To find the strain along [11-20] under uniaxial stress that gives ZnS (P6_3mc) a transverse strain of -0.31 % within 0.06 %, I ran a series of PET-MAD-S 1.6 calculations with UPET. Only a fixed set of settings could be run, namely -2, -1, +1 and +2 %.

The first run, at +2 %, gave -0.59 %. It is known that a crystal that is stretched in one direction usually shrinks across it. Because the current value was too low, this pointed to -1 % as the next setting, and the run there gave 0.28 %. According to a linear estimate, the target lies at about +1.0 %. The run at +1 %, as close to this as the settings allow, gave -0.30 %. This falls within the tolerance, and the search was complete.